The aim is to find the strain along [100] under uniaxial stress that gives ZrHf2TiO8 (Cmm2) a volume per atom of 12.147 Å³, to within 0.010 Å³. Runs with PBE in SIESTA settle the question. Runs are available only at the following settings: -3, -2, -1 and 0 %.

The first run, at 0 %, gives 12.318 Å³. At this point the value is too high. We know that stretching a crystal usually gives it more volume. Following that, the next choice is -2 %, and the result is 12.152 Å³. This is close enough to 12.147 Å³, so no further runs are needed.